For SiC (P6_3mc), the question is which strain along [1-100] under uniaxial stress gives a uniaxial stress of −7.34 GPa, to within 0.70 GPa. It is answered with PBE calculations in the unnamed code. Runs can be performed only at -1.6, -0.8, +0.8 and +1.6 %.

First run: 3.65 GPa at +0.8 %. Current value: too high. As more stretching needs more tensile stress, the search turns to −0.8 %, which returns −3.72 GPa.

From the last two runs, a linear estimate places the target at roughly −1.59 %. The run at −1.6 %, the nearest setting, yields −7.50 GPa. The result is close enough to the target, and no further runs are needed.

Table of runs, in order of execution:

```json
[
  {"strain (%)": 0.8, "uniaxial stress (GPa)": 3.65},
  {"strain (%)": -0.8, "uniaxial stress (GPa)": -3.72},
  {"strain (%)": -1.6, "uniaxial stress (GPa)": -7.50}
]
```